Tuning the transverse strain of Hf5C2N3 (I4/mmm) through the strain along [001] under uniaxial stress

We now ask at which strain along [001] under uniaxial stress the transverse strain of Hf5C2N3 (I4/mmm) reaches 0.18 %, to within 0.04 %, and we answer this with calculations using PBEsol in VASP. The only settings at which we can run the calculation are -2.4, -1.2, +1.2 and +2.4 %.

We begin at +1.2 %, where the calculation yields -0.17 %. We know that a crystal that is stretched in one direction usually shrinks across it. With the current value too low, this points us toward -1.2 %, and the run there gives 0.18 %. That falls within the tolerance, so no further runs are needed, and the search is complete after two runs.